The task: find which of 13 crystals that contain bismuth reaches a minimum direct gap of 1.81 eV, within 0.07 eV, calculating one candidate at a time with LDA in SIESTA 5.4.2. All structures had first been relaxed, using PBEsol. The table lists the known mean atomic mass of every candidate.

```
candidate    structure  mean atomic mass (u)
InBiO3             R32                  74.4
Li2BiSbO6           R3                  44.1
Ba4NaBi3O       I4/mcm                 135.0
Ba2TaBiO6          R-3                  76.1
InBiC3N6           R3c                  40.4
TaPb2BiO6         Amm2                  90.0
TlBiCl4           Cmmm                  92.5
Y2Ni2BiSb          R3m                 104.3
K2NbBiO6            R3                  47.6
Na2NbBiO6           R3                  44.4
Al4GaBi3O12         R3                  49.8
Ba2TaBiO6         Amm2                  76.1
AgBi2S3Cl       P2_1/m                  93.9
```

For crystals that contain bismuth, earlier results link a higher mean atomic mass to lower values of minimum direct gap in most cases, which guides the choice of candidate. The first candidate is K2NbBiO6, with a minimum direct gap of 1.31 eV. Too low. Moving to a lower mean atomic mass, the next candidate is InBiC3N6 (40.4 u), which yields 2.61 eV. Linear estimate from the last two results: a mean atomic mass of about 44.8 u. Next is Na2NbBiO6, nearest at 44.4 u, giving 1.49 eV. That is too low, so a crystal with a lower mean atomic mass comes next: Li2BiSbO6, with 44.1 u. It gives 1.74 eV. This is the crystal that was looked for, and the search ends.